The goal is a work function of 4.186 eV, within 0.040 eV. The candidates are 16 films that contain silver. We compute them one by one using PBE in the unnamed code.

The table below lists the mean nearest-neighbour distance for each candidate. These values come from earlier calculations.

```
candidate           crystal structure                     film  mean nearest-neighbour distance (Å)
Co2CuAg(110)                     P4mm                    7.6 Å                               2.4491
CoAg(11-20)                      R-3m                    5.4 Å                               2.4642
Sc2Nb2AgAu(010)                    Cm                    7.6 Å                               2.7535
Cd2Ag15Pd3(100)                     –  10 Å, Cd at the surface                               2.8652
AlCuAg(100)                      I4mm                    7.9 Å                               2.5816
SrZrGa2Ag2(100)                  Imm2                    8.6 Å                               2.7391
Ni2AgAu(010)                     C2/m                    8.3 Å                               2.5484
SrAg2Hg(001)                     Cmcm                    7.5 Å                               2.9375
Al4CoAg(11-20)                   R-3m                    6.2 Å                               2.4316
Ti3ZnAg2Ge3(10-10)                  –  12 Å, Zn at the surface                               2.6371
Li2MgZnAg4(10-10)                R-3m                    3.9 Å                               2.6567
InNi2Cu2Ag2Sn(110)                  –   9 Å, In at the surface                               2.6471
NiCuAgSn(110)                   F-43m                    6.7 Å                               2.6494
Al3Cu4AgPt2(010)                   Cm                    4.2 Å                               2.4995
Ag5Se3S2(110)                       –   10 Å, S at the surface                               2.4552
InAg3(111)                 Cu3Au type                   14.7 Å                               2.9712
```

We can lean on earlier results for films that contain silver. In those, the work function is mostly smaller where the mean nearest-neighbour distance is larger. So we pick candidates with that in mind.

First up is Ag5Se3S2(110), which gives 5.872 eV.

The value is above the target. Next comes a crystal with a larger mean nearest-neighbour distance: SrAg2Hg(001), at 2.9375 Å. Its result is 3.607 eV.

Fit a line through the two latest results. It suggests a mean nearest-neighbour distance of roughly 2.8142 Å. Among the rest, Cd2Ag15Pd3(100) is closest with 2.8652 Å. That gives 4.156 eV.

That result falls inside the tolerance. The search ends here with this crystal, after three runs.